The aim is to find which of 11 sheets that contain bromine has a work function of 4.06 eV, within 0.06 eV. The work function is calculated with PBE+D3(BJ) in VASP, one candidate at a time.

Previous calculations supply the mean nearest-neighbour distance of all candidates, as shown in the table below.

| candidate | form | mean nearest-neighbour distance (Å) |
|---|---|---|
| YCBr | 2 layers | 2.175 |
| LaNdBr4 | single layer | 3.139 |
| TiBr3 | 2 layers | 2.543 |
| ZrTiAs2Br2 | 2 layers | 2.587 |
| TiBrO | single layer | 2.179 |
| ZrHfAs2Br2 | 2 layers | 2.674 |
| TiPBr | single layer | 2.476 |
| VBrO | 2 layers | 2.135 |
| GaCBr | parallel, Br over C | 2.073 |
| LaBr2 | 3 layers | 3.035 |
| Nb3Br8 | single layer | 2.625 |

In earlier results for sheets that contain bromine, candidates with a larger mean nearest-neighbour distance have mostly had a smaller work function. This is used here to narrow the choice.

Starting with VBrO, we obtain 4.93 eV.

To bring the value down toward the target, we move to a larger mean nearest-neighbour distance with ZrHfAs2Br2, whose mean nearest-neighbour distance is 2.674 Å. Its result is 4.85 eV.

As the result exceeds the target, we turn to a crystal with a larger mean nearest-neighbour distance, namely LaNdBr4 (3.139 Å), which yields 3.88 eV.

A straight line through the last two results puts the target at a mean nearest-neighbour distance of about 3.053 Å. Of the candidates left, LaBr2 (3.035 Å) comes nearest, and it gave 4.04 eV.

This is the crystal the search was looking for, so no further candidates need to be checked.